This part asks at which share of Mg replaced by Be the band gap of MgC2 (rutile) comes to 2.660 eV, with a tolerance of 0.050 eV. To answer this, calculations were run with r2SCAN+rVV10 in VASP 6.6.1. Only a fixed set of settings is available for the runs, namely 0, 25, 50, 75 and 100 %.

The first run, at 0 %, gives 2.808 eV. Since the first result was too high and it came from the setting at the very end of the range, the search had to move in the only direction left. This led to 50 %, which gave 2.322 eV. Drawing a straight line through the last two results puts the target at about 15 %. The closest available setting is 25 %, and there the value is 2.627 eV. With this value inside the tolerance, the search is finished.